Our aim is to tune the strain along [0001] under uniaxial stress until the band gap of Al5GaN6 (P3m1) equals 4.683 eV within 0.020 eV, with every step computed using TASK in GPAW. The structures used here were not relaxed with the same method but had been relaxed beforehand with PBEsol. Runs can be made at -1.2, 0, +1.2 and +2.4 %, but not at values in between or beyond these.

The first run, at +1.2 %, gives 4.816 eV. The value so far lies above the target. Since one run cannot show the direction to go, we try +2.4 % next and obtain 4.672 eV. The target is met at +2.4 %, where the result is 4.672 eV. This took two runs.